For Zr3HfO8 (C2/m), the goal is a lattice parameter b of 3.507 Å within 0.003 Å, and the pressure that gives it is sought through LDA calculations in GPAW 26.7.0. Only the settings 0, 4, 8 and 16 GPa were available for the runs.

The search begins at 0 GPa, with a result of 3.538 Å. With the value too high, the choice of the next setting follows from the fact that pressure usually shortens the lattice parameters. It is 8 GPa, with a result of 3.506 Å.

Here the target of 3.507 Å is met within the tolerance, after two runs in total. By interpolating between the runs, the setting that gives exactly 3.507 Å comes to about 7.75 GPa.